Biaxial strain in the (001) plane as a means to set the mean nearest-neighbour distance of GeSn (Imm2)

At which biaxial strain in the (001) plane does the mean nearest-neighbour distance of GeSn (Imm2) reach 2.6024 Å, within 0.0008 Å? We answer this with PBE calculations in GPAW. The accessible settings are restricted to -0.5, 0, +0.5 and +1 %.

The first run, at 0 %, gives 2.5969 Å. The current value is too low, and stretching a crystal usually moves its atoms apart. The search therefore moves to +1 %, with 2.6073 Å. A straight line through the last two runs reaches the target at about +0.53 %. The nearest available setting, +0.5 %, gives 2.6021 Å. This satisfies the tolerance, and the search is complete after three runs.